Calculations with r2SCAN in VASP are used to find the biaxial strain in the (001) plane at which Y6ScInN8 (C2/m) has a density of 5.87 g/cm³, to within 0.01 g/cm³. No settings other than -1, 0, +1 and +2 % were considered in the runs.

The first calculation, at 0 %, results in 5.96 g/cm³. The result is too high, and stretching a crystal usually lowers its density. The next setting is therefore +1 %, for which 5.88 g/cm³ is obtained. The target is thus met within the tolerance after two runs.